Goal: among 12 crystals that contain hafnium, find one whose elastic constant C33 is 121 GPa within 20 GPa. Method: MACE-MPA-0 calculations in MACE, one candidate after another. Earlier calculations give the volume per atom of each candidate, as listed below.

```
candidate           volume per atom (Å³)
HfZn3 (I4/mmm)                      16.5
HfNb4C5 (R-3m)                      11.6
Ca3HfAs2C (P-6m2)                   25.1
Zr2Hf2SnO10 (R-3m)                  11.2
ZrHfTiSe6 (P3m1)                    21.4
ZrHf5N6 (P-6m2)                     11.8
Zr2Hf2C3N (R3m)                     12.6
HfNbN2 (P4/mmm)                     11.4
HfMo2N3 (P-6m2)                     10.7
Y4Hf3SnO14 (R-3m)                   13.2
Zr4HfCN4 (R-3m)                     12.3
HfCdCu2O4 (P-3m1)                   14.2
```

For crystals that contain hafnium, earlier results give a useful rule: when the volume per atom is larger, the elastic constant C33 is mostly lower. The choice below follows this rule.

We start with Zr4HfCN4, which gives 432 GPa.

This is too high, so the next candidate should have a larger volume per atom. We take ZrHfTiSe6, whose volume per atom is 21.4 Å³. It gives 125 GPa.

The result for ZrHfTiSe6, 125 GPa, meets the target. In total, two runs were made.